**Search for a target effective electron mass among crystals of space group P2/m**

To find which of 15 crystals of space group P2/m had an effective electron mass of 0.326 mₑ (tolerance 0.020 mₑ), I calculated the effective electron mass candidate by candidate using VASP 6.6.1 with rev-vdW-DF2.

The minimum direct gap of each candidate was already known from earlier calculations:

| candidate | minimum direct gap (eV) |
|---|---|
| CaZnBr4 | 2.75 |
| BiSbTeSe2 | 0.33 |
| HfSeS | 0.66 |
| HfPt2SnS8 | 1.07 |
| SnPbBr4 | 2.06 |
| ZnCdH4O4 | 1.95 |
| ScSbTeSe2 | 0.90 |
| SnPbCl4 | 2.47 |
| PtSnS4 | 1.19 |
| MgZnI4 | 2.24 |
| PtSnSe2S2 | 0.52 |
| HfPtS4 | 0.89 |
| LaScO3 | 3.07 |
| CdPbBr4 | 2.90 |
| GeBiSbTe4 | 0.37 |

Among crystals of space group P2/m, earlier results showed minimum direct gap and effective electron mass mostly rising together: a larger minimum direct gap usually meant a larger effective electron mass. This guided the choice.

My first pick was SnPbCl4, with a result of 0.531 mₑ. That was too high, so I took a crystal with a smaller minimum direct gap next: ZnCdH4O4, with a minimum direct gap of 1.95 eV. It gave 0.322 mₑ. Since that was close enough to 0.326 mₑ, this crystal was the one sought.